### Choice of strain along [010] under uniaxial stress to reach a specified volume per atom for BaLaBiCl8 (C2)

This section determines, by PBEsol calculations in VASP, the strain along [010] under uniaxial stress that brings the volume per atom of BaLaBiCl8 (C2) to 25.81 Å³ with a tolerance of 0.02 Å³. The available runs are restricted to -1, 0, +1 and +2 %.

Run one is made at 0 % and gives 25.69 Å³.

It is known that stretching a crystal usually gives it more volume. With the present value too low, the search therefore moves to +1 %, which returns 25.80 Å³. This falls within tolerance, so the search is complete after two runs.